We want to find the biaxial strain in the (10-10) plane at which SiSn7 (P3m1) attains a density of 5.30 g/cm³, to within 0.01 g/cm³. This is done with a series of calculations using r2SCAN in VASP 6.6.1. The calculations, however, can only be carried out at -0.75, 0, +0.75 and +1.5 %, and at no other settings.

The first run, at 0 %, gives 5.36 g/cm³.
The result up to this point is too high. It is known that stretching a crystal usually lowers its density, so the setting has to be shifted accordingly, and with +1.5 % the calculation gives 5.25 g/cm³.
The linear estimate based on the two most recent runs is about +0.82 %. Since +0.75 % is the nearest setting available, we calculate there and find 5.31 g/cm³.
With this result inside the tolerance, the search stops, having taken three runs in total.